Sought: one of 10 crystals that contain rubidium with a minimum direct gap of 4.4 eV, within 0.1 eV. Candidates are calculated one at a time with LDA in Quantum ESPRESSO 7.5. The crystal structures had been relaxed with PBEsol before these calculations.

Each candidate is listed with its known mean atomic mass:

| candidate | structure | mean atomic mass (u) |
|---|---|---|
| Rb3Ca2Cl7 | I4/mmm | 48.7 |
| RbHf2InO6 | P4/mmm | 65.3 |
| RbYCdN2 | P222 | 63.0 |
| Rb4PdPtC4 | P-3m1 | 69.1 |
| RbLaO2 | R-3m | 64.1 |
| Rb6CuAuO2 | P-6m2 | 80.5 |
| CsRbHfI6 | F-43m | 128.7 |
| RbNbO3 | Amm2 | 45.3 |
| RbTaO3 | C2/m | 62.9 |
| Rb2SiF6 | Fm-3m | 34.8 |

Among crystals that contain rubidium, those with a higher mean atomic mass have mostly had a smaller minimum direct gap in earlier results, and the search uses this. RbHf2InO6 is calculated first and gives 1.6 eV. The value lies below the target, so Rb2SiF6 is chosen for its lower mean atomic mass, 34.8 u. It yields 7.0 eV. The last two results, joined by a straight line, suggest a mean atomic mass of about 49.5 u. The nearest candidate still available is Rb3Ca2Cl7 at 48.7 u. It gives 4.8 eV. This is too high, so the next candidate has a higher mean atomic mass: RbTaO3, with 62.9 u. It gives 3.6 eV. No candidate was found for the target of 4.4 eV. The expected mean atomic mass lies between 48.7 u and 62.9 u, as set by the results and the search rule, and no untried candidate has a value there. Rb3Ca2Cl7 came closest, with 4.8 eV.